## Adjusting strain along [100] under uniaxial stress to reach a specified mean nearest-neighbour distance in BaSrTi2O6 (P4/mmm)

At which strain along [100] under uniaxial stress does the mean nearest-neighbour distance of BaSrTi2O6 (P4/mmm) reach 2.1600 Å, within 0.0010 Å? Calculations with RPBE in SIESTA are used to find it. Runs are possible at -2.4, -1.2, 0, +1.2 and +2.4 % only.

The search begins at −2.4 %, which gives 2.1491 Å.
The search moves to −1.2 %, because the value is too low and stretching a crystal usually moves its atoms apart. At −1.2 % the result is 2.1606 Å.
This matches the target within tolerance. Two runs in total.